Finding the strain along [100] under uniaxial stress that gives BaGe (Cmcm) a chosen Fermi velocity

My aim was to find the strain along [100] under uniaxial stress for which the Fermi velocity of BaGe (Cmcm) comes to 3.72 ×10⁵ m/s with an accuracy of 0.01 ×10⁵ m/s. I did this with PBE in VASP. My calculations are limited to the settings -2, -1, 0, +1 and +2 %.

My first run, at 0 %, gave 3.61 ×10⁵ m/s. With the value too low and only one point so far, I needed a second run to see the trend. At +2 % I got 3.51 ×10⁵ m/s. A straight line through the last two runs reaches the target at about -2.2 %. The nearest setting I could use was -2 %, and it gave 3.72 ×10⁵ m/s. Because this result is within the tolerance of the target, I did not need any further runs.